The question here is simple: which thickness of a film with (100) faces gives WO3 (P4/ncc) an electron affinity of 7.47 eV, to within 0.08 eV? We answer it step by step with PBEsol calculations in Quantum ESPRESSO. We are limited to a fixed set of settings here, namely 5.3, 7.9, 10.5 and 13.2 Å, so no other values can be chosen.

Starting at 10.5 Å, we obtain 7.14 eV. Since the result is too low and one point tells us nothing about the direction, we add a run at 5.3 Å. This gives 5.83 eV.

That was the wrong direction, so the next run is at 13.2 Å, on the opposite side. The result is 7.52 eV. This is near enough to 7.47 eV, so we stop after three runs.